Dependence of the density of states near the Fermi level of NbIrSi (Pnma) on thickness of a film with (001) faces

Target: a density of states near the Fermi level of 0.71 states/eV per atom for NbIrSi (Pnma), to within 0.01 states/eV per atom. Variable: thickness of a film with (001) faces. Calculations: LDA, SIESTA. The calculations used structures previously relaxed with r2SCAN. Calculations are available only at 3.6, 7.3, 10.9 and 14.5 Å.

The first run, at 7.3 Å, gives 0.79 states/eV per atom. Too high, and with a single point the direction is undetermined. A second run at 10.9 Å yields 0.71 states/eV per atom. The deviation from the target 0.71 states/eV per atom is within the tolerance, so the search stops here.